The task is to find, among 11 crystals of space group C222 that contain tin, one with a lattice parameter b of 11.6037 Å, within 0.0700 Å. Candidates are calculated one by one with PBEsol in the unnamed code.

The table gives the mean atomic mass, known for all candidates.

| candidate | mean atomic mass (u) |
|---|---|
| CuAuSn8 | 121 |
| NiAuSn8 | 121 |
| In2AuSn2 | 133 |
| TiSn3O8 | 44 |
| CoAuSn8 | 121 |
| AuSn2Bi2 | 170 |
| SnC2O6 | 27 |
| AuSn2Sb2 | 136 |
| AgAuSn8 | 125 |
| AuPdSn8 | 125 |
| Ge3Sn9O16 | 55 |

The choice rests on earlier results for crystals of space group C222 that contain tin. In these, the mean atomic mass and the lattice parameter b mostly rise together. The search begins with TiSn3O8, whose lattice parameter b is 10.2607 Å. Too low. Next comes a crystal with a higher mean atomic mass, CuAuSn8 (121 u). Result: 11.6076 Å. This is the crystal that was sought.